Tuning the density of GaInTeSe (P2/m) through the strain along [001] under uniaxial stress

To find the strain along [001] under uniaxial stress at which GaInTeSe (P2/m) attains a density of 6.162 g/cm³, within 0.004 g/cm³, we performed a series of PBE calculations with VASP. Since runs are possible only at -1.6, -0.8, 0, +0.8 and +1.6 %, the answer is restricted to these values.

At 0 %, the initial run gives 6.117 g/cm³.

It is known that stretching a crystal usually lowers its density. As the current result was too low, this pointed to −1.6 % as the next setting, and the run there gave 6.160 g/cm³.

This value lies within the tolerance, so the search was complete after two runs.